Finding the share of Hf replaced by Sn at which HfS2 (CdI2 type) reaches a target density

Here the share of Hf replaced by Sn is varied until the calculated density of HfS2 (CdI2 type) lies within 0.080 g/cm³ of 5.043 g/cm³. All runs use rVV10 in the unnamed code. Runs are possible only at the following settings: 0, 25, 50, 75 and 100 %.

Starting at 100 %, the workflow obtains 4.291 g/cm³.
With the starting setting at the edge of what is available and its result below the target, the search can only proceed in one direction. It moves to 50 %, where the calculation returns 5.042 g/cm³.
This meets the target within the allowed tolerance, and the search ends with two runs in total.